We searched 9 crystals that contain gallium for one with a formation energy of -0.4610 eV/atom, to within 0.0500 eV/atom. Candidates were calculated one after the other with r2SCAN in the unnamed code. Below, the candidates are listed together with their volume per atom from earlier calculations.

| candidate | structure | volume per atom (Å³) |
|---|---|---|
| MgAlGaO4 | Imma | 9.900 |
| GaIn4AsP4 | R3m | 25.180 |
| AlGaPN | Pmm2 | 15.124 |
| Ga3In2As2P3 | R3m | 23.429 |
| Mg2VGaP4 | I-4 | 22.039 |
| YSc8Ga2InN12 | C2/m | 11.512 |
| Al2GaAsP2 | Cm | 21.217 |
| ZrGa2 | Cmcm | 18.324 |
| AlGaHgSe4 | I-4 | 26.149 |

The choice is guided by earlier results for crystals that contain gallium: those with a larger volume per atom mostly also have a higher formation energy.

We started with Al2GaAsP2, which gives -0.6314 eV/atom. This is too low, so the next candidate should have a larger volume per atom. We chose Mg2VGaP4, with a volume per atom of 22.039 Å³, which gives -0.4351 eV/atom. The search is complete: this is the crystal being looked for.